Calculations with r2SCAN (VASP) were run on one candidate after the other to find which of 16 films with (100) faces has a minimum direct gap of 2.026 eV, with a tolerance of 0.100 eV.

The mean nearest-neighbour distance of each candidate, known from earlier calculations, is listed in the following table.

```json
[
  {"candidate": "Zn3TeSeS(100)", "crystal structure": "Imm2", "film": "6.1 Å", "mean nearest-neighbour distance (Å)": 2.3904},
  {"candidate": "In3Sb2As(100)", "crystal structure": "I-4m2", "film": "4.5 Å", "mean nearest-neighbour distance (Å)": 2.7032},
  {"candidate": "Al2B3As5(100)", "crystal structure": "C2", "film": "16.5 Å", "mean nearest-neighbour distance (Å)": 2.1703},
  {"candidate": "NaZnSb(100)", "crystal structure": "P4/nmm", "film": "11.0 Å", "mean nearest-neighbour distance (Å)": 2.8359},
  {"candidate": "NaNO2(100)", "crystal structure": "Imm2", "film": "8.9 Å", "mean nearest-neighbour distance (Å)": 1.5440},
  {"candidate": "Cd2TeSe(100)", "crystal structure": "Pmn2_1", "film": "4.5 Å", "mean nearest-neighbour distance (Å)": 2.6356},
  {"candidate": "In3SbAs2(100)", "crystal structure": "I-4m2", "film": "8.8 Å", "mean nearest-neighbour distance (Å)": 2.6664},
  {"candidate": "Cd3TeSeS(100)", "crystal structure": "Imm2", "film": "6.5 Å", "mean nearest-neighbour distance (Å)": 2.5983},
  {"candidate": "Al4InSb4P(100)", "crystal structure": "I-4", "film": "9.6 Å", "mean nearest-neighbour distance (Å)": 2.5925},
  {"candidate": "NaBF4(100)", "crystal structure": "Cmcm", "film": "6.8 Å", "mean nearest-neighbour distance (Å)": 1.5468},
  {"candidate": "Al2Ga3As5(100)", "crystal structure": "I-4m2", "film": "4.0 Å", "mean nearest-neighbour distance (Å)": 2.3880},
  {"candidate": "Ta2ZnO6(100)", "crystal structure": "P4_2/mnm", "film": "4.7 Å", "mean nearest-neighbour distance (Å)": 1.8714},
  {"candidate": "RbO(100)", "crystal structure": "Immm", "film": "8.3 Å", "mean nearest-neighbour distance (Å)": 2.1246},
  {"candidate": "ZrO2(100)", "crystal structure": "P4_2/nmc", "film": "3.6 Å", "mean nearest-neighbour distance (Å)": 1.9918},
  {"candidate": "In3As2P(100)", "crystal structure": "Imm2", "film": "6.4 Å", "mean nearest-neighbour distance (Å)": 2.5756},
  {"candidate": "Sr4MgZnN4(100)", "crystal structure": "Cmmm", "film": "5.4 Å", "mean nearest-neighbour distance (Å)": 2.1604}
]
```

Since, for films with (100) faces, a larger mean nearest-neighbour distance has mostly been found together with a smaller minimum direct gap, this trend served as a guide for the choice. The search opens with NaNO2(100), whose minimum direct gap comes out at 2.761 eV. Too high. A crystal with a larger mean nearest-neighbour distance is chosen, NaBF4(100) (1.5468 Å), and gives 9.031 eV. Contrary to the rule of thumb, the value for NaBF4(100) lies further from the target, which indicates that the mean nearest-neighbour distance alone does not decide the outcome. As the value is above the target, NaZnSb(100) is chosen next for its larger mean nearest-neighbour distance of 2.8359 Å, and it gives 0.210 eV. Joining the last two results by a straight line gives an estimated mean nearest-neighbour distance of about 2.5705 Å, and In3As2P(100), with 2.5756 Å, is the closest candidate left. Its result is 1.210 eV. A straight line through the last two results puts the target at a mean nearest-neighbour distance of about 2.3632 Å. Of the remaining candidates, Al2Ga3As5(100) comes nearest (2.3880 Å) and gives 2.069 eV. Because this result lies within the tolerance, this crystal is the one sought, identified after five runs.